# Target minimum direct gap in crystals that contain aluminium: a candidate search

Among 12 crystals that contain aluminium, one with a minimum direct gap of 2.0 eV (within 0.1 eV) is sought. Candidates are calculated one after the other with HSE06 in VASP.

From earlier calculations, mean nearest-neighbour distance is available for every candidate and is given in the table below.

```
candidate           mean nearest-neighbour distance (Å)
Al3InP4 (Pmm2)                                   2.3864
Al2GeSe (I-42d)                                  2.4624
Al3InN4 (Pmm2)                                   1.9182
Al5InSb6 (P3m1)                                  2.6870
Al4GaAs3P2 (I-4m2)                               2.4137
InAlN2 (P3m1)                                    1.9486
ZnAl4As4S (R3m)                                  2.4051
AlGaAg2S4 (I-42m)                                2.3481
Al3InSb4 (Pmm2)                                  2.6879
Sc3Al3WO12 (R3)                                  1.8982
LaAlAu2O4 (C2/m)                                 1.9972
Al2GaP3 (Imm2)                                   2.3667
```

For crystals that contain aluminium, earlier results show that a larger mean nearest-neighbour distance mostly goes with a smaller minimum direct gap. This was used to guide the choice.

For Sc3Al3WO12, taken as the first candidate, 5.1 eV is obtained. To bring the result down, Al3InSb4 was tried, having a larger mean nearest-neighbour distance of 2.6879 Å. It gives 1.7 eV. A linear estimate from the last two results places the target near a mean nearest-neighbour distance of 2.6182 Å. The closest remaining candidate is Al5InSb6, at 2.6870 Å, which gives 1.2 eV. With Al5InSb6, the value moved away from the target, which the rule of thumb did not predict. Mean nearest-neighbour distance therefore does not account for everything, and more candidates are tried. As the result is below the target, Al2GeSe was chosen next for its smaller mean nearest-neighbour distance (2.4624 Å). This gives 2.0 eV. This is therefore the crystal that was being looked for, with the target of 2.0 eV met within tolerance.